Wanted is the strain along [110] under uniaxial stress at which the band gap of Hg2ICl (I4mm) comes to 2.628 eV, give or take 0.006 eV. The answer comes from calculations with HSE06@PBE in GPAW. The crystal structures used here were relaxed beforehand with r2SCAN+D3(BJ). The available settings are limited to 0, +1, +2 and +3 %.

At 0 %, the first calculation gives 2.512 eV.

The first run used an end setting. Its result is too low. So the remaining candidates all lie on one side. The run at +2 % comes next. It yields 2.594 eV.

The linear estimate from the last two runs is about +2.8 %. The next run uses the nearest available setting, +3 %, and gives 2.630 eV.

This lies within the tolerance. The search ends after three runs.